The question addressed is which share of Co replaced by Ni gives Hf3Co2Si3 (Cmcm) a lattice parameter c of 12.66 Å to within 0.01 Å. The answer comes from a series of PBEsol calculations in the unnamed code. No runs can be made between the listed settings, which are 0, 25, 50, 75 and 100 %.

The search begins at 75 %, where the calculation gives 12.75 Å. Because the result is too high and one run cannot tell which way to go, 50 % is tried as a second setting, giving 12.72 Å. The value approached the target but did not reach it, so the next run is made further along, at 25 %, giving 12.70 Å. Since the last change helped but fell short, the setting is pushed further to 0 %. The result there is 12.66 Å. Since the result falls inside the tolerance, the search is complete after four runs.